Target for this search: a volume per atom of 22.22 Å³ for AgCl (rock salt), within 0.03 Å³, set by choosing the biaxial strain in the (110) plane. The runs are done with PBE in VASP 6.6.1. Runs are possible only at the following settings: -3, -1.5, 0, +1.5 and +3 %.

At 0 %, the first result is 22.02 Å³.

Our value at this stage is too low, and stretching a crystal usually gives it more volume. The next setting is therefore +1.5 %, with a result of 22.20 Å³. The search is complete after two runs, since the value meets the tolerance.